### Which strain along [0001] under uniaxial stress gives HfTa5C6 (P-3m1) the density we want

The question here is at which strain along [0001] under uniaxial stress the density of HfTa5C6 (P-3m1) reaches 13.86 g/cm³, within 0.01 g/cm³. We answer it with PET-OMat-S calculations in UPET. Only a fixed set of settings is available for runs, namely -2.4, -1.2, 0, +1.2 and +2.4 %.

Starting at 0 %, we get 14.01 g/cm³. Given that stretching a crystal usually lowers its density, and with the last value too high, the search moves on to +2.4 %. That run gives 13.86 g/cm³. That meets the target: at +2.4 % we get 13.86 g/cm³, close enough to 13.86 g/cm³. It took two runs in total.